### Looking for the right ionisation energy among films with (11-20) faces

We have 10 films with (11-20) faces and want the one with an ionisation energy of 5.9 eV, allowing 0.1 eV. The ionisation energy is calculated with PBE+D3(BJ) in GPAW for one candidate at a time. The crystal structures had been relaxed with PBEsol before these calculations. From earlier calculations we already know the band gap of every candidate. Here they are:

```
candidate,crystal structure,film,band gap (eV)
K2BrCl(11-20),R-3m,4.5 Å,4.27
Ge3Sn(11-20),R3m,"8.3 Å, H-capped",0.84
GaInN2(11-20),P3m1,10.1 Å,0.79
AlIn2SbAs2(11-20),P3m1,8.7 Å,0.99
Ga2PN(11-20),P3m1,3.5 Å,2.32
GaAgTeSe(11-20),P3m1,3.8 Å,1.76
AlGaInP3(11-20),P3m1,7.9 Å,1.36
Al2GaAs2P(11-20),P3m1,5.9 Å,0.33
BiP(11-20),R3m,12.2 Å,0.17
GeSn(11-20),wurtzite,"6.5 Å, H-capped",1.75
```

To choose the next candidate, we use a trend seen in earlier results for films with (11-20) faces: those with a larger band gap mostly have a higher ionisation energy.

Starting with Ge3Sn(11-20), we get an ionisation energy of 4.3 eV. That is too low, so the next candidate should have a larger band gap: K2BrCl(11-20), with 4.27 eV. It gives 5.9 eV. This lies within the tolerance of the target, so we have found our crystal.